Which biaxial strain in the (0001) plane yields the wanted mean nearest-neighbour distance in Al3Ga2As2P3 (R3m)

The goal is the biaxial strain in the (0001) plane at which Al3Ga2As2P3 (R3m) has a mean nearest-neighbour distance of 2.399 Å, to within 0.001 Å. Each run uses GFN1-xTB in tblite. The choice of setting is limited to -1.5, -0.75, 0, +0.75 and +1.5 %.

The first run, at 0 %, gives 2.411 Å.

Current value: too high. Because stretching a crystal usually moves its atoms apart, we move to -0.75 %. Result: 2.405 Å.

A straight line through the last two runs reaches the target near -1.50 %. The nearest available setting is -1.5 %, which gives 2.399 Å.

This is within the tolerance. The search ends.